Which of 12 strontium vacancies has a defect formation energy of 1.49 eV, within 0.30 eV? The defect formation energy is calculated with PBE in VASP, one candidate at a time. The following table gives each candidate with its outward shift of the neighbours, taken from earlier calculations.

```
candidate	crystal structure	defect	mean outward shift of neighbours (Å)
SrSi2	I4_1/amd	Sr vacancy, cell of 29 atoms	-0.04
SrHfFe2O6	R3	Sr vacancy, cell of 39 atoms	0.03
Sr2TiO4	Fmmm	Sr vacancy, −2% biaxial strain in the (110) plane, cell of 34 atoms	0.12
BaSrMgWO6	F-43m	Sr vacancy, cell of 39 atoms	0.09
SrHfCu2Sb4	P4mm	Sr vacancy, cell of 31 atoms	-0.01
Sr4Bi3	I-43d	Sr vacancy, cell of 27 atoms	-0.08
SrAu2	P6/mmm	Sr vacancy, cell of 35 atoms	0.02
SrAg2	Imma	Sr vacancy, cell of 23 atoms	-0.02
SrNi2As2	I4/mmm	Sr vacancy, cell of 24 atoms	0.00
Sr2Pd4SbAs2P	P4mm	Sr vacancy (17-fold site), cell of 29 atoms	-0.01
SrAl4	I4/mmm	Sr vacancy, cell of 24 atoms	-0.02
SrPtAs	P6_3/mmc	Sr vacancy, cell of 23 atoms	0.00
```

Earlier results for strontium vacancies show that those with a larger outward shift of the neighbours mostly have a higher defect formation energy. This trend guides the choice of candidates. Starting with the Sr vacancy in SrHfFe2O6, the result is 6.35 eV. This lies above the target. With its smaller outward shift of the neighbours of -0.08 Å, the Sr vacancy in Sr4Bi3 is calculated next and gives 1.39 eV. This crystal meets the target of 1.49 eV within the tolerance, and the search stops.